**Pressure required for a target minimum direct gap in Si3N4 (I-43d)**

This search finds the pressure for which Si3N4 (I-43d) reaches a minimum direct gap of 4.20 eV, with a tolerance of 0.01 eV. Runs use PBEsol in VASP. Only the following settings are available for runs: 0, 3, 6 and 12 GPa.

Starting at 0 GPa gives 4.13 eV. The opening run at the end of the available range fell short of the target. With one side excluded, 6 GPa is tried next. It gives 4.20 eV. The target is met within the tolerance, which ends the search.